For AlIn3Cu4O8 (P2/m), we look for the strain along [001] under uniaxial stress that brings the minimum direct gap to 0.99 eV, allowing a tolerance of 0.01 eV. Each run is an r2SCAN calculation in VASP 6.6.1. Only the following settings can be computed: -1, -0.5, 0, +0.5 and +1 %.

Our starting point is -0.5 %. There the result is 0.96 eV.

The value is below the target. With only one run we cannot yet tell the direction, so we try -1 % next, which gives 0.99 eV.

This value is close enough to the target, so the search is finished.